Which of these 16 crystals of space group Pm-3m reaches a density of states near the Fermi level of 0.25 states/eV per atom (within 0.03 states/eV per atom)? We check one candidate after another with r2SCAN calculations in the unnamed plane-wave code.

Here is the volume per atom of each candidate, taken from earlier calculations.

<table>
<tr><th>candidate</th><th>volume per atom (Å³)</th></tr>
<tr><td>Ca3GeN</td><td>22.00</td></tr>
<tr><td>HfIn3N4</td><td>12.77</td></tr>
<tr><td>TaV3C4</td><td>9.58</td></tr>
<tr><td>ScRh3B</td><td>13.70</td></tr>
<tr><td>Sc3GaO</td><td>16.31</td></tr>
<tr><td>Ba3MgO</td><td>35.01</td></tr>
<tr><td>InNi3N</td><td>11.30</td></tr>
<tr><td>La3YN</td><td>28.78</td></tr>
<tr><td>GaCd3C</td><td>19.63</td></tr>
<tr><td>Hf3CdN4</td><td>11.95</td></tr>
<tr><td>Ca3GeP</td><td>30.93</td></tr>
<tr><td>ZrTi3N4</td><td>10.25</td></tr>
<tr><td>Y3MgN</td><td>23.24</td></tr>
<tr><td>Ca3GeAs</td><td>32.74</td></tr>
<tr><td>La3InO</td><td>26.30</td></tr>
<tr><td>Pr3GaC</td><td>25.50</td></tr>
</table>

Among crystals of space group Pm-3m, a larger volume per atom has mostly gone together with a higher density of states near the Fermi level in earlier results, which helps guide the choice here.

Our first calculation is for Sc3GaO. The result is 0.59 states/eV per atom. That is too high. The next candidate, Hf3CdN4, has a smaller volume per atom (11.95 Å³) and gives 0.16 states/eV per atom. A linear estimate based on the last two results lands at a volume per atom of about 12.86 Å³. The nearest remaining candidate, HfIn3N4 (12.77 Å³), gives 0.26 states/eV per atom. The result falls inside the tolerance, so this crystal is the one we were after.